Using PBE in ABINIT 10.8.3, I looked for the pressure at which the density of CdSe (zinc blende) equals 5.65 g/cm³ to within 0.02 g/cm³. Only the following settings could be computed: 0, 1.5, 3 and 4.5 GPa.

The first calculation, at 4.5 GPa, comes out at 5.80 g/cm³. So far the value was too high. It is well established that pressure raises the density, so the next setting to try was 1.5 GPa, and it gave 5.51 g/cm³. Fitting a straight line to the last two runs points to about 2.9 GPa. The nearest setting, 3 GPa, gives 5.66 g/cm³. This is within the tolerance, so the search is over.